For WN (WC type), the pressure is varied until the minimum optical phonon frequency comes to 506.02 cm⁻¹, within 2.00 cm⁻¹. The calculations use PBEsol in CP2K 2026.2. No settings other than 0, 4, 8 and 16 GPa can be run.

Run 1, at 0 GPa: 473.00 cm⁻¹. The value from the first run, taken at a range limit, is under the target. The search continues on the one open side with 4 GPa, which gives 482.02 cm⁻¹. A linear estimate from the last two runs puts the target near 14.6 GPa. The next run is at 16 GPa, the closest setting available, and gives 507.06 cm⁻¹. This matches the target within tolerance. Three runs in total.